**Selecting from crystals of space group P6_3/mmc by their formation energies**

Which of 12 crystals of space group P6_3/mmc has a formation energy of -2.2831 eV/atom, within 0.0800 eV/atom? To find out, the formation energy is calculated with HSE06 in VASP 6.6.1 for one candidate at a time. Each candidate has a mean nearest-neighbour distance known from earlier calculations. These values appear in the following table.

\begin{tabular}{lr}
\hline
candidate & mean nearest-neighbour distance (Å) \\
\hline
LaCuO2 & 1.971 \\
LiTaO2 & 2.114 \\
LaAgO2 & 2.142 \\
KZnP & 2.736 \\
NaBeSb & 2.709 \\
KTaO2 & 2.265 \\
YAgO2 & 2.114 \\
SrO & 2.467 \\
NaBeP & 2.428 \\
AlAgO2 & 1.966 \\
NaTaO2 & 2.187 \\
NaBeAs & 2.510 \\
\hline
\end{tabular}

In the search that follows, one guide is the trend seen earlier for crystals of space group P6_3/mmc: where the mean nearest-neighbour distance is larger, the formation energy is mostly higher as well. The search starts with KTaO2. Its formation energy is -2.1503 eV/atom. Being too high, the value points to a smaller mean nearest-neighbour distance. Accordingly, NaTaO2 (2.187 Å) is calculated next, giving -2.3251 eV/atom. The crystal sought is therefore this one, found within the tolerance of the target after two runs.